Finding the strain along [001] under uniaxial stress that gives Sr2HfNbO6 (P4/mmm) a chosen density

For Sr2HfNbO6 (P4/mmm), which strain along [001] under uniaxial stress gives a density of 6.44 g/cm³? Within 0.01 g/cm³ is close enough. Calculations with PBE in VASP will tell. Runs are only possible at 0, +0.75, +1.5 and +2.25 %.

To begin, we take +1.5 %. This yields 6.47 g/cm³. The current value is too high. It is known that stretching a crystal usually lowers its density. This points towards +2.25 %, which gives 6.44 g/cm³. That lies within the tolerance. The search is complete after two runs.